## Share of Si replaced by Al as a control on the distance to the site's neighbours of ZrTiSi2 (P2_1/m)

Calculations with r2SCAN in the unnamed code are used to determine the share of Si replaced by Al at which ZrTiSi2 (P2_1/m) has a distance to the site's neighbours of 2.6998 Å, to within 0.0020 Å. It should be kept in mind that the calculations were restricted to 0, 6.25, 12.5 and 25 %.

At 25 %, the initial run returns 2.7047 Å. A value that is too high at the very end of the range leaves only one direction open. The search accordingly moves to 6.25 %, where the result is 2.6920 Å. From a linear estimate based on the last two runs, the target should lie near 17.8 %. A run at the nearest available setting, 12.5 %, gives 2.6999 Å. That result is close enough to the target, so no further runs are needed. In total the search took three runs.